This section determines the strain along [001] under uniaxial stress at which the minimum optical phonon frequency of TiO2 (I4_1/amd) reaches 127.52 cm⁻¹, within 1.00 cm⁻¹, using rev-vdW-DF2 calculations in CP2K 2026.2. Runs can be carried out at -2.4, -1.2, 0, +1.2 and +2.4 %, and at no other setting.

At +1.2 %, the initial run gives 129.67 cm⁻¹. The result lies above the target. Since one run alone does not indicate the direction, a second run follows at −1.2 %, giving 121.22 cm⁻¹. The target lies between the results at −1.2 % and +1.2 %, so the next run is made at 0 %, between them. It gives 124.86 cm⁻¹. Between the neighbouring settings 0 % and +1.2 % the result passes the target of 127.52 cm⁻¹, yet neither value is within the tolerance. The best available approximation is +1.2 %, which gives 129.67 cm⁻¹. Linear interpolation places the target at roughly +0.7 %.